## Selecting one of the crystals that contain nitrogen by its density

The question is which of 11 crystals that contain nitrogen reaches a density of 4.330 g/cm³ to within 0.100 g/cm³. Candidates are calculated one after another with LDA in CP2K 2026.2. The mean atomic mass of each candidate is already known and is listed below.

| candidate | mean atomic mass (u) |
|---|---|
| In2AsN (P3m1) | 79.6 |
| ScAlN2 (P4/mmm) | 25.0 |
| Sc3BN4 (P3m1) | 25.2 |
| AlB2PN2 (P-6m2) | 17.9 |
| Al6As3P2N (P31m) | 38.6 |
| YSc2N3 (C2/m) | 36.8 |
| B2AsN (Cm) | 27.6 |
| Zr3Si2GeN8 (Pm) | 36.8 |
| AlGaIn2AsN3 (Pm) | 55.4 |
| B8PN7 (Fmm2) | 13.5 |
| Al3Ga2InN6 (Cm) | 34.9 |

The choice is guided by earlier results for crystals that contain nitrogen: in most of them, a higher mean atomic mass is accompanied by a higher density.

1. The first candidate is Sc3BN4, and its density comes out at 3.491 g/cm³.
2. The result falls short of the target. The next candidate therefore has a higher mean atomic mass: Zr3Si2GeN8 (36.8 u), which gives 4.582 g/cm³.
3. Joining the two latest results by a straight line places the target near a mean atomic mass of 34.1 u. Al3Ga2InN6, with 34.9 u, is the nearest remaining candidate and yields 5.136 g/cm³.
4. Against the rule of thumb, Al3Ga2InN6 lies further from the target than before. The mean atomic mass evidently does not decide the matter alone, and the search goes on. Since the value lies above the target, B2AsN is chosen for its lower mean atomic mass of 27.6 u. Its result is 4.418 g/cm³.

The crystal sought has thus been found, and the search is complete.